To find which of 10 crystals that contain zirconium reaches a band gap of 5.272 eV within 0.100 eV, we ran RPBE calculations in VASP 6.6.1, one candidate at a time. Before these calculations, all structures had already been relaxed with r2SCAN. For each candidate, the mean atomic mass was known beforehand:

| candidate | mean atomic mass (u) |
|---|---|
| ZrSi3O8 (P3) | 25.29 |
| Ba3ZrTi2O9 (Pmm2) | 49.53 |
| ZrTiO4 (Pmma) | 33.85 |
| Zr2HfTiO8 (Amm2) | 44.73 |
| ZrWMo2N4 (P2/m) | 65.37 |
| ZrWC (P3m1) | 95.69 |
| ZrTaMo2Si4 (Pmm2) | 72.05 |
| ZrVP (Pnma) | 57.71 |
| BaZr2PbO6 (I-42m) | 62.30 |
| ZrHfTi2MoN5 (Cm) | 53.14 |

Earlier results had shown that, for crystals that contain zirconium, the mean atomic mass and band gap mostly move in opposite directions, a higher mean atomic mass going with a smaller band gap. This informed the choice. We started with ZrWMo2N4, which gave 0.000 eV. The value was below the target. We moved to a lower mean atomic mass and took ZrSi3O8 (25.29 u), which gave 5.254 eV. This crystal met 5.272 eV, which ended the search after two runs.